Which of 10 crystals of four elements has an effective electron mass of 0.35 mₑ, within 0.06 mₑ? Candidates are calculated one after another with r2SCAN in VASP.

Below, the band gap of each candidate is given as found in earlier calculations.

```
candidate     structure  band gap (eV)
YHf2TaO8            I-4          4.333
AlB2As2P           P3m1          1.021
Li2La2Si3O10     I4/mmm          3.235
Si2Sb3AsO14          P3          2.558
YInTeSe            Ima2          0.309
YScSi2O7           C2/c          5.042
Cs4CdAsP            R3m          0.915
K2GePbO4             C2          3.282
BaAl2B2O7           R32          5.258
Cd6TeSe4S            Cm          0.856
```

For crystals of four elements, earlier results show that the effective electron mass is mostly larger where the band gap is larger. This rule guides which candidate comes next.

Starting with Li2La2Si3O10 gives 1.18 mₑ.

Since the result exceeds the target, AlB2As2P follows, its band gap being smaller at 1.021 eV. The result is 0.36 mₑ.

The search ends here, since this crystal meets the target of 0.35 mₑ.